Among 12 crystals of two elements, we look for one with an elastic constant C11 of 91.5 GPa within 10.0 GPa. The elastic constant C11 is calculated for one candidate at a time with PBEsol in the unnamed code.

Previous calculations give the volume per atom of all candidates. They are shown in the following table.

| candidate | volume per atom (Å³) |
|---|---|
| HfMo2 (cubic Laves) | 17.520 |
| Na2Zn (I4/mcm) | 25.785 |
| Au3Pd (Cu3Au type) | 16.336 |
| TaNb (CsCl type) | 17.589 |
| NiO (P4_2/mmc) | 9.578 |
| TiW2 (I4/mmm) | 15.602 |
| GdAg (CsCl type) | 23.515 |
| AuSn (NiAs type) | 22.554 |
| CaCd2 (P6_3/mmc) | 24.113 |
| Ti6Ta (I4/mmm) | 16.666 |
| Ti2Zn (P6_3/mmc) | 15.536 |
| CrNi4 (I4/m) | 10.414 |

Among crystals of two elements, a larger volume per atom mostly goes with a lower elastic constant C11. This is known from earlier results. We use it to choose the next candidate. For Ti6Ta, the first candidate, the elastic constant C11 is 134.7 GPa. This result is too high, so the next candidate should have a larger volume per atom. It is TaNb, with a volume per atom of 17.589 Å³, and gives 273.4 GPa. TaNb does not follow the rule of thumb, as its result moved away from the target. Other factors besides the volume per atom play a role. Since the value is too high, Na2Zn is taken next for its larger volume per atom of 25.785 Å³. The result is 23.3 GPa. From a straight line through the last two results, the target lies at a volume per atom of about 23.550 Å³. The next candidate is GdAg, with 23.515 Å³. Its result is 89.2 GPa. This crystal meets the target within the tolerance. The search is complete.